# Screening crystals that contain nitrogen by mean nearest-neighbour distance

This search asks which of 8 crystals that contain nitrogen has a mean nearest-neighbour distance of 1.814 Å to within 0.020 Å. Candidates are calculated one by one with PBE, using the unnamed code. Below, each candidate is shown with its mean atomic mass, which is known beforehand.

\begin{tabular}{lrr}
\hline
candidate & structure & mean atomic mass (u) \\
\hline
ZrHf6TiC2N6 & Pm & 82.4 \\
HfTi4Al2N7 & R3m & 37.3 \\
Si3GeN4O2 & P1 & 24.5 \\
Hf2TiCN2 & I4/mmm & 74.1 \\
ZrHfN & Pmn2\_1 & 94.6 \\
VRuN & I-4m2 & 55.3 \\
Ta6CN5 & Amm2 & 97.3 \\
Y2Si3N4O3 & P-42\_1m & 30.5 \\
\hline
\end{tabular}

For crystals that contain nitrogen, earlier results suggest that the mean atomic mass and the mean nearest-neighbour distance tend to rise together. That helps in choosing which candidate to try. For ZrHfN, the first candidate, the mean nearest-neighbour distance is 2.250 Å. We need a lower value, so we choose Y2Si3N4O3 with its lower mean atomic mass of 30.5 u. It gives 1.804 Å. The search ends here, since this crystal is the one sought.